Goal: an effective electron mass of 0.21 mₑ, within 0.03 mₑ, among 15 crystals that contain tin. The effective electron mass comes from PW91 calculations in SIESTA, one candidate at a time. The band gap of each candidate is known from earlier calculations and is listed below.

```json
[
  {"candidate": "Si3SnO8", "structure": "C2", "band gap (eV)": 3.1},
  {"candidate": "Cs2Sn2Br3Cl3", "structure": "Amm2", "band gap (eV)": 0.9},
  {"candidate": "Si2GeSnO8", "structure": "C2", "band gap (eV)": 3.0},
  {"candidate": "WSnO5", "structure": "I4mm", "band gap (eV)": 1.6},
  {"candidate": "HfGeSn2O8", "structure": "Immm", "band gap (eV)": 0.8},
  {"candidate": "Si2SnC3", "structure": "P3m1", "band gap (eV)": 0.7},
  {"candidate": "Si2GeSnO8", "structure": "P1", "band gap (eV)": 2.7},
  {"candidate": "SrCaSn2O6", "structure": "P4/mmm", "band gap (eV)": 0.6},
  {"candidate": "SiSn3O8", "structure": "Cmmm", "band gap (eV)": 0.4},
  {"candidate": "BaZr2SnO6", "structure": "Pmm2", "band gap (eV)": 3.0},
  {"candidate": "Cs2SnPbBr3Cl3", "structure": "Pm", "band gap (eV)": 1.3},
  {"candidate": "CdSn3O4", "structure": "Cm", "band gap (eV)": 0.4},
  {"candidate": "Sr2HfSnO6", "structure": "I4/m", "band gap (eV)": 3.6},
  {"candidate": "Si2SnO6", "structure": "C222", "band gap (eV)": 3.0},
  {"candidate": "KScHfSnO6", "structure": "Pm", "band gap (eV)": 2.4}
]
```

For crystals that contain tin, earlier results suggest that a larger band gap mostly goes with a larger effective electron mass, and the choice of candidates follows this.

1. Cs2Sn2Br3Cl3 is calculated first and gives 0.17 mₑ.
2. Too low, so I pick Cs2SnPbBr3Cl3, whose band gap is larger at 1.3 eV. Its result is 0.21 mₑ.

The search is complete after two runs, since this crystal is the one that was looked for.